## Finding the pressure that gives Al2GaAs3 (Imm2) the right density

The question is which pressure gives Al2GaAs3 (Imm2) a density of 4.220 g/cm³, within a tolerance of 0.020 g/cm³. Each step is a calculation with PBEsol, carried out in SIESTA. Because runs can only be performed at 0, 1.5, 3, 4.5 and 6 GPa, the question comes down to choosing among these settings.

At 0 GPa, the opening run comes out at 4.147 g/cm³. It is known that pressure raises the density. Since the value found so far is too low, the search shifts accordingly to 3 GPa, where the result is 4.314 g/cm³. Fitting a straight line to the last two points puts the target near 1.3 GPa. At 1.5 GPa, the nearest setting available, the result is 4.233 g/cm³. That is within the tolerance, so the search ends there, after three runs.